The share of O replaced by S is sought at which the mean nearest-neighbour distance of InAgO2 (R-3m) reaches 2.315 Å, within 0.010 Å. This is answered by calculations with SevenNet-l3i5 in SevenNet. No settings other than 0, 25, 50, 75 and 100 % can be used for the runs.

At 100 %, a first value of 2.418 Å is obtained.

Too high a value was returned by the first run. That run had been made at an extreme setting. For this reason the remaining candidates all lie on one side, and 75 % is taken next. The result is 2.343 Å.

The step went the right way. It fell short, so 50 % is taken next. It gives 2.317 Å.

With this, the tolerance is met after three runs. No further runs are made.